The question addressed here is which biaxial strain in the (001) plane gives KNiF3 (cubic perovskite) a mean nearest-neighbour distance of 2.1286 Å, with a tolerance of 0.0020 Å. The answer is obtained from PBEsol calculations in VASP. Calculations are available only at the following settings: -1.5, -0.75, 0, +0.75 and +1.5 %.

At 0 %, the starting point, the calculation returns 2.1527 Å.
With the value too high, the relation that stretching a crystal usually moves its atoms apart determines the side on which to continue. The run at -0.75 % returns 2.1413 Å.
A linear estimate based on the last two results places the target near -1.59 %. The run is made at the closest available setting, -1.5 %, and yields 2.1300 Å.
This result is within the tolerance, and the search ends after three runs.

For reference, all runs described above are summarised below in chronological order.

| strain (%) | mean nearest-neighbour distance (Å) |
|---|---|
| 0 | 2.1527 |
| -0.75 | 2.1413 |
| -1.5 | 2.1300 |